Take 10 crystals of space group R3c. We're looking for a minimum direct gap of 2.990 eV, to within 0.090 eV. We compute one candidate at a time, with PBEsol in the unnamed plane-wave code.

What we know going in is the mean atomic mass of every candidate:

```
candidate	mean atomic mass (u)
GaInS3	56.14
MgPbO3	55.90
ZnGeO3	37.20
NaNbS3	42.42
MgTiO3	24.03
SrTiO3	36.70
InBiC3N6	40.35
CaTiO3	27.19
LiNbS3	39.21
AlInC3N6	23.81
```

Earlier results for crystals of space group R3c show a pattern. Those with a higher mean atomic mass mostly have a smaller minimum direct gap. We use that to pick the next candidate.

We start with MgTiO3. Its minimum direct gap comes out at 3.652 eV. The value is too high, so we move to a higher mean atomic mass. We take CaTiO3 (27.19 u) and get 2.947 eV. That matches 2.990 eV. This is the one. It took two runs.